# Reaching a target band gap in Si7GeC8 (R3m) by adjusting the biaxial strain in the (0001) plane

Which biaxial strain in the (0001) plane gives Si7GeC8 (R3m) a band gap of 1.719 eV, within 0.008 eV? Calculations with r2SCAN, carried out in VASP, settle this. Calculations are available only at -0.8, 0, +0.8 and +1.6 %.

A first run at −0.8 % gives 1.656 eV. The opening run, at an outermost setting, returned a value below the target. All remaining candidates lie on one side of it. The search continues with +0.8 %, which gives 1.773 eV.

A straight line through the last two runs reaches the target at about +0.06 %. The nearest available setting is 0 %, which gives 1.722 eV. With this value the target is reached within the tolerance. The search is complete.